The aim is to find the biaxial strain in the (001) plane at which MgZn3O4 (I-42m) has a volume per atom of 11.69 Å³, to within 0.01 Å³. Runs are made with rigid-ion Morse in LAMMPS. The available settings are -1.5, -0.75, 0, +0.75 and +1.5 %. Runs at other values are not possible.

At 0 % the result is 11.77 Å³. The value so far is too high. Since stretching a crystal usually gives it more volume, the next setting should lie on the side that corrects this, so the next run uses -0.75 %. It gives 11.74 Å³. The linear estimate from the last two runs is about -2.00 %. The nearest setting that can be used is -1.5 %. It gives 11.69 Å³. This is within the tolerance, so the search stops here.